In this example, the question is which of 9 crystals that contain tungsten has a volume per atom of 13.3 Å³, within 0.2 Å³. We calculate the volume per atom for one candidate at a time, using PBEsol+D3 in GPAW 26.7.0.

As a starting point, the known mean atomic mass of every candidate is listed in the table below.

| candidate | structure | mean atomic mass (u) |
|---|---|---|
| Co3W | Cu3Au type | 90.2 |
| TiW | Cmmm | 115.9 |
| TaW | Cmmm | 182.4 |
| WSi2 | I4/mmm | 80.0 |
| WC | WC type | 97.9 |
| NbW | Cmmm | 138.4 |
| WMo | Cmmm | 139.9 |
| WB2 | P6/mmm | 68.5 |
| WSeS | P-3m1 | 98.3 |

What do earlier results for crystals that contain tungsten tell us? Mostly, a higher mean atomic mass goes together with a larger volume per atom, and we will let this guide the choice.

The first candidate is WSeS, and its volume per atom comes out as 18.1 Å³.

Because the result is too high, we choose WB2, whose mean atomic mass of 68.5 u is lower. Its result is 8.5 Å³.

Using a straight line through the two latest results, the estimate is a mean atomic mass of about 83.4 u. Of the candidates left, WSi2 (80.0 u) is closest, and its result is 13.2 Å³.

That value is close enough to the target of 13.3 Å³, and this crystal is the one the search was after. It took three runs.